## Search over pressure for a target mean nearest-neighbour distance in Ga2SeS2 (P-3m1)

This search looks for the pressure that brings the mean nearest-neighbour distance of Ga2SeS2 (P-3m1) to 2.359 Å within 0.001 Å. All runs use rVV10 in the unnamed plane-wave code. Only the settings 0, 0.5, 1, 1.5 and 2 GPa were available for the runs.

The search begins at 0 GPa, with a result of 2.369 Å. So far the result is too high, and because pressure usually brings the atoms closer together, the search moves to 1 GPa. There the calculation gives 2.359 Å. With this value inside the tolerance, the search stops after two runs.